We want to find the pressure at which LaInPdO4 (I4mm) has a mean nearest-neighbour distance of 2.166 Å, within 0.003 Å. The runs are done with MACE-MPA-0, using MACE. We should keep in mind that runs can only be made at the following settings: 0, 4, 8 and 16 GPa.

The first calculation is done at 4 GPa. It gives 2.160 Å. The value so far is too low. Since pressure usually brings the atoms closer together, the next setting should lie on the side this indicates, and so we take 0 GPa, which gives 2.175 Å. So the search stops short. The results for 0 GPa and 4 GPa, which are adjacent settings, bracket the target of 2.166 Å, but neither is close enough. Of the two, 4 GPa comes nearer, at 2.160 Å. Drawing a straight line between them, the target would be reached at about 2.4 GPa.